Which biaxial strain in the (0001) plane brings the volume per atom of BeTe (wurtzite) to 22.469 Å³, within 0.090 Å³? PBE calculations in VASP are made at several settings to find out. The available settings are limited to -3.6, -2.4, -1.2 and 0 %.

At 0 %, the first result is 22.755 Å³. It is known that stretching a crystal usually gives it more volume. The value so far being too high, -2.4 % was chosen next and gave 21.846 Å³. By a straight line through the two latest values, the target lies at about -0.8 %. At -1.2 %, the nearest setting, the result is 22.297 Å³. The target of 22.469 Å³ falls between the results of the neighbouring settings -1.2 % and 0 %. No setting lies between them, and neither result is within the tolerance. -1.2 % gives the closest value, 22.297 Å³. Linear interpolation estimates the crossing at about -0.7 %.

All runs are listed below in the order in which they were carried out.

| strain (%) | volume per atom (Å³) |
|---|---|
| 0 | 22.755 |
| -2.4 | 21.846 |
| -1.2 | 22.297 |